### Screening crystals of space group R3m for a target minimum optical phonon frequency

This search looks for a crystal with a minimum optical phonon frequency of 29.99 cm⁻¹, within 2.00 cm⁻¹, among 9 crystals of space group R3m. Each candidate is calculated separately with MACE-MPA-0 as implemented in MACE 0.3.16. Values of bulk modulus for the candidates, as obtained in earlier calculations, are collected below.

| candidate | bulk modulus (GPa) |
|---|---|
| MgCu4S5 | 66.6 |
| ZrHf2SnO8 | 239.5 |
| HfCoSi2Ge2 | 119.4 |
| Al4BiSbAs2 | 55.6 |
| Al2B3As5 | 75.4 |
| Zn2Pb3SeS4 | 41.8 |
| Mg2Pb3SeS4 | 54.6 |
| HfTiWC2 | 229.9 |
| Cd4SnTeS4 | 58.3 |

Among crystals of space group R3m, a higher bulk modulus has in earlier results mostly gone with a higher minimum optical phonon frequency, and the choice is made accordingly.

1. For the first candidate, Cd4SnTeS4, the minimum optical phonon frequency comes out as 33.35 cm⁻¹.
2. As the result lies above the target, Mg2Pb3SeS4 is chosen next for its lower bulk modulus of 54.6 GPa. It yields 29.68 cm⁻¹.

This meets the target within the tolerance, and the crystal sought is thus identified.